Finding the thickness of a film with (11-20) faces that gives CdSiCS (P3m1) a chosen mean nearest-neighbour distance

For CdSiCS (P3m1) we are looking for the thickness of a film with (11-20) faces that gives a mean nearest-neighbour distance of 2.0136 Å, with a tolerance of 0.0010 Å. The calculations use PET-OMAD-S in UPET 0.3.1. The list of possible settings is short: 5, 6.7, 8.3 and 10 Å. Nothing outside that list can be run.

A first run at 10 Å gives 2.0385 Å. Starting at the edge of the available settings gave a value above what we want. Nothing lies past that edge, so the search can only continue inward, with 8.3 Å. That run gives 2.0351 Å. We moved in the right direction but fell short. The next run is further on, at 5 Å, and gives 2.0109 Å. With the target between the results at 5 Å and 8.3 Å, the natural next step is 6.7 Å, which gives 2.0133 Å. That is within the tolerance, and the search stops after four runs.